Among 8 crystals of space group P-4m2, which one has an effective hole mass of 0.37 mₑ, within 0.01 mₑ? r2SCAN+D3(BJ) calculations in GPAW are run for one candidate at a time. Relaxation of the structures was done earlier, with PBEsol. Band gap for each candidate, from earlier calculations:

\begin{tabular}{lr}
\hline
candidate & band gap (eV) \\
\hline
ZnCd3S4 & 1.7 \\
Ga3InP4 & 1.8 \\
GaBP2 & 0.6 \\
MgCd3S4 & 2.0 \\
GaAlP2 & 1.9 \\
Al2BiAs & 0.6 \\
Cd3HgS4 & 1.1 \\
Al3InP4 & 1.9 \\
\hline
\end{tabular}

Among crystals of space group P-4m2, those with a larger band gap mostly have a larger effective hole mass. The search uses this.

1. The search starts with Cd3HgS4. The result is 0.29 mₑ.
2. That is too low. So the next candidate has a larger band gap: ZnCd3S4, with 1.7 eV. It gives 0.36 mₑ.

This is the crystal searched for. The search ends.